Which thickness of a film with (11-20) faces gives MgCdSe2 (P3m1) a band gap of 2.53 eV, within 0.03 eV? Calculations with PBEsol in VASP 6.6.1 will tell us. The runs available to us cover 4.3, 6.4, 8.5 and 10.7 Å, and nothing in between.

First we try 10.7 Å, which gives 1.86 eV. Because the first run used an extreme setting and undershot, every remaining candidate lies on the same side. Next up is 6.4 Å, and it comes out at 2.17 eV. The last step helped, but only partly, so we push on to 4.3 Å and get 2.54 eV. That is within the tolerance, so we stop.